Ni3Pd (Fm-3m): matching a target volume per atom by adjusting the pressure

This search asks which pressure gives Ni3Pd (Fm-3m) a volume per atom of 12.07 Å³, within 0.02 Å³. The calculations are done with SevenNet-0 in SevenNet. Runs can be done at 0, 2.5, 5 and 7.5 GPa, but not at any setting in between or beyond.

At 2.5 GPa, the first result is 11.90 Å³. Physics helps here: pressure lowers the volume per atom. As the current value is too low, we move to 0 GPa. The result is 12.06 Å³. That falls close enough to 12.07 Å³, and the search is done.